Among 14 crystals of space group R-3, we look for one with a band gap of 0.409 eV, to within 0.100 eV. Candidates are calculated one after another with PBE in Quantum ESPRESSO 7.5. Previous calculations supply the formation energy for all candidates. They are collected in the following table.

\begin{tabular}{lr}
\hline
candidate & formation energy (eV/atom) \\
\hline
ScAlBr6 & -1.4013 \\
Zr8O13 & -3.0912 \\
FeCu5Sn6 & 0.0186 \\
Ba2ScTaS6 & -1.7131 \\
Na2Sr6BiSbO12 & -2.2183 \\
Cu2IrOsO6 & -0.6430 \\
Cs2LiOs2O6 & -1.2120 \\
Na2TaNbO6 & -2.5743 \\
NaBiO3 & -1.1489 \\
Na2MgSi2O6 & -2.3140 \\
CaLi3MnP3 & -0.6462 \\
CaLa2TiO6 & -3.2597 \\
GaInSe3 & -0.4234 \\
CaLi3MnAs3 & -0.5910 \\
\hline
\end{tabular}

For crystals of space group R-3, earlier results link formation energy and band gap: where the formation energy is higher, the band gap is mostly smaller. This trend guides the choice.

First comes Na2MgSi2O6, whose band gap is 3.195 eV.

Above the target: the next choice is FeCu5Sn6, with a higher formation energy of 0.0186 eV/atom, giving 0.000 eV.

Linear estimate for the formation energy: about -0.2800 eV/atom. The nearest remaining candidate, GaInSe3 at -0.4234 eV/atom, gives 0.000 eV.

Below the target: the next choice is CaLi3MnP3, with a lower formation energy of -0.6462 eV/atom, giving 0.471 eV.

The match is within the tolerance, so the search over crystals is complete.